# Finding a crystal with a given band gap among films with (100) faces that contain arsenic

The aim was to find, among 16 films with (100) faces that contain arsenic, a crystal with a band gap of 1.419 eV within 0.050 eV. Calculations used PBE in GPAW, one candidate after another.

Earlier calculations give the mean nearest-neighbour distance of every candidate. These values are listed below.

| candidate | crystal structure | film | mean nearest-neighbour distance (Å) |
|---|---|---|---|
| In2AsP(100) | Pmn2_1 | 8.6 Å | 2.5803 |
| Al2InAs2P(100) | Imm2 | 8.2 Å | 2.4487 |
| SrCoAgAs2(100) | P4/nmm | 4.4 Å | 2.5512 |
| Al2GaAs3(100) | Imm2 | 8.1 Å | 2.4645 |
| Ga2BAs3(100) | Imm2 | 7.6 Å | 2.2114 |
| GaInAs2(100) | C2 | 21.1 Å | 2.5369 |
| GaB2As3(100) | Imm2 | 3.6 Å | 2.0823 |
| BaNiCuAs2(100) | I-4m2 | 8.4 Å | 2.5467 |
| Sr2LaTaAs4(100) | C2/m | 14.3 Å | 2.8029 |
| Ga3Sb2As(100) | Imm2 | 8.6 Å | 2.5522 |
| Pd2PbAs2(100) | P4/nmm | 4.4 Å | 2.5797 |
| YZnAsO(100) | P4/nmm | 7.9 Å | 2.3092 |
| Ga3SbAs2(100) | I-4m2 | 4.2 Å | 2.4804 |
| K2PdAs2(100) | Cmcm | 9.9 Å | 2.8080 |
| Nb2As3P(100) | C2/m | 4.6 Å | 2.6034 |
| NbAs(100) | I4_1md | 3.5 Å | 2.5277 |

Earlier results for films with (100) faces that contain arsenic show that those with a larger mean nearest-neighbour distance mostly have a smaller band gap. We used this to guide the choice.

For YZnAsO(100), the first candidate, the band gap is 0.948 eV. The value is too low. The next candidate, GaB2As3(100), has a smaller mean nearest-neighbour distance of 2.0823 Å and gives 1.388 eV. The result is within the tolerance, so the search ends with this crystal after two runs.